Target: a mean nearest-neighbour distance of 2.4932 Å for ZrHfTi2S8 (P3m1), within 0.0020 Å. Calculations with PBE+D3(BJ) in VASP 6.6.1 search over biaxial strain in the (0001) plane. The search is limited to runs at 0, +1.5, +3 and +4.5 %.

At 0 %, the result is 2.4821 Å.

It is known that stretching a crystal usually moves its atoms apart. With the current value too low, the next setting is +3 %, giving 2.5050 Å.

On a straight line through the last two points, the target lies at about +1.5 %. A run at the nearest setting, +1.5 %, gives 2.4933 Å.

The result lies within tolerance, and the search is complete after three runs.